Which biaxial strain in the (0001) plane brings the strain normal to the plane of Mg3P2 (P-3m1) to 0.542 %, within 0.070 %? PET-OMat-S calculations in UPET give the answer. The only available settings are -1, -0.5, +0.5 and +1 %.

The search starts at -1 %, which gives 0.687 %.

The value so far is too high. Since a crystal that is stretched in a plane usually gets thinner across it, the next run uses +0.5 %, which gives -0.349 %.

The results at -1 % and +0.5 % bracket the target. The next run, at -0.5 %, gives 0.345 %.

No setting meets the target 0.542 %. The neighbouring settings -1 % and -0.5 % bracket it without either result falling within tolerance, and -1 % comes closest with 0.687 %. Linear interpolation between them puts the target near -0.79 %.